Which biaxial strain in the (001) plane gives ZrSi2SnO8 (Immm) the band gap we want?

Calculations with PBEsol, run in VASP 6.6.1, are used here to find the biaxial strain in the (001) plane that brings the band gap of ZrSi2SnO8 (Immm) to 3.09 eV within 0.05 eV. Runs are possible at -4.5, -3, -1.5 and 0 %, and at no other settings.

A first calculation is made at -4.5 %. It returns 3.35 eV. With the first run at a limit of the range and its value too high, the remaining candidates all lie on one side. Trying -1.5 % next gives 2.73 eV.

Going by a straight line through the last two runs, the target should be near -3.2 %. The nearest setting, -3 %, produces 3.07 eV. This lands close enough to the target of 3.09 eV, and the search stops there.